The question here was which of the 9 crystals of space group P-62m that contain nitrogen reaches a bulk modulus of 305.32 GPa to within 2.00 GPa. I used PET-OMAD-S in UPET and calculated the candidates one after the other. I started from earlier calculations of the volume per atom, which I collected for all candidates in this table:

```
candidate   volume per atom (Å³)
TaV5N6                      8.70
ZrTa2N3                    11.58
NbAlWN3                    10.62
NbVN2                       9.60
Zr2HfTa3N6                 10.96
TaNb3V2N6                   9.96
ZrHf2Ta3N6                 10.90
Ta2WN3                     11.06
TaNb5N6                    10.45
```

Earlier results for crystals of space group P-62m that contain nitrogen show that those with a larger volume per atom mostly have a lower bulk modulus. I used this to guide my choice. For TaNb5N6, the first candidate, I got a bulk modulus of 297.50 GPa. To bring the result up, I went to NbVN2, which has a smaller volume per atom (9.60 Å³). Its result was 304.73 GPa. This crystal is the one I was looking for, so the search ended there.